## Selection of a crystal by density of states near the Fermi level among crystals of space group R-3m

The task is to find which of 9 crystals of space group R-3m has a density of states near the Fermi level of 0.30 states/eV per atom, within 0.01 states/eV per atom. The density of states near the Fermi level is calculated for one candidate at a time with SCAN+rVV10 in VASP.

Values of volume per atom for each candidate, from earlier calculations, are listed below.

| candidate | volume per atom (Å³) |
|---|---|
| Zr2Mo2C3N | 11.454 |
| HfTiN2 | 10.473 |
| YHfN2 | 12.678 |
| Zr2Ti2C3N | 11.384 |
| LaHfN2 | 14.037 |
| CuAg | 14.252 |
| Zr2Hf2C3N | 12.414 |
| Zr2V2C3N | 10.763 |
| ZrHfN2 | 11.659 |

Earlier results for crystals of space group R-3m show that those with a larger volume per atom mostly have a lower density of states near the Fermi level. This guides the choice of candidates.

The search starts with LaHfN2, which gives 0.26 states/eV per atom. Below target. Next is YHfN2, with a smaller volume per atom (12.678 Å³). Result: 0.21 states/eV per atom. The result for YHfN2 moved away from the target, contrary to the rule of thumb, so the volume per atom is not the only factor. The search continues. Since the value is below the target, Zr2Mo2C3N is chosen next for its smaller volume per atom of 11.454 Å³. It yields 0.35 states/eV per atom. Fitting a straight line to the last two points, the target corresponds to a volume per atom near 11.891 Å³. ZrHfN2, at 11.659 Å³, is the nearest candidate left and yields 0.30 states/eV per atom. With this result the target of 0.30 states/eV per atom is met. This is the crystal sought.